This search asks which biaxial strain in the (100) plane gives In2AsP (P-4m2) a mean nearest-neighbour distance of 2.5424 Å, within 0.0020 Å. The calculations are done with LDA in VASP. Runs can be done at -2, -1, 0, +1 and +2 %, but not at any setting in between or beyond.

Our starting point is 0 %, which gives 2.5556 Å. The current result is too high. Given that stretching a crystal usually moves its atoms apart, the setting −2 % is the sensible next step, and it yields 2.5311 Å. A linear estimate from the last two runs points to about −1.1 %. We use −1 %, the nearest setting we can run, and obtain 2.5428 Å. That meets the target of 2.5424 Å. The search is complete after three runs.